Calculations in VASP with PBEsol give the volume per atom of one candidate at a time. The search covers 15 crystals of the NiAs type. The target is 21.74 Å³, within 0.80 Å³. The mean atomic mass of each candidate is already known:

| candidate | mean atomic mass (u) |
|---|---|
| BBi | 109.89 |
| PtPb | 201.14 |
| CsH | 66.96 |
| MgO | 20.15 |
| CuSn | 91.13 |
| TiTe | 87.73 |
| NaCl | 29.22 |
| PbSe | 143.09 |
| WSe | 131.41 |
| BN | 12.41 |
| NiGe | 65.66 |
| PtBi | 202.03 |
| HgP | 115.78 |
| CdTe | 120.00 |
| KF | 29.05 |

A rule from earlier results applies to crystals of the NiAs type. Those with a higher mean atomic mass mostly have a larger volume per atom. So the mean atomic mass guides the choice. The search begins with NiGe. It gives 13.61 Å³. That is too low. So a crystal with a higher mean atomic mass comes next: WSe, whose mean atomic mass is 131.41 u. It gives 15.98 Å³. The value is below the target. Next is PtPb, with a higher mean atomic mass of 201.14 u. It gives 22.09 Å³. That is close enough to 21.74 Å³. The search ends after three runs.